Adjustment of biaxial strain in the (001) plane to a target mean nearest-neighbour distance in Ba2TaAlO6 (P4/mmm)

For Ba2TaAlO6 (P4/mmm), the biaxial strain in the (001) plane is sought at which the mean nearest-neighbour distance equals 2.1099 Å within a tolerance of 0.0020 Å. The calculations use PBEsol in SIESTA. At settings other than -2, -1, 0, +1 and +2 %, no runs could be done.

The first run, at 0 %, gives 2.1286 Å. The current result is too high, and stretching a crystal usually moves its atoms apart. This fixes the side on which the next setting is chosen. At -2 % the calculation gives 2.1095 Å. The result therefore agrees with the target of 2.1099 Å within the tolerance, and no further run is needed.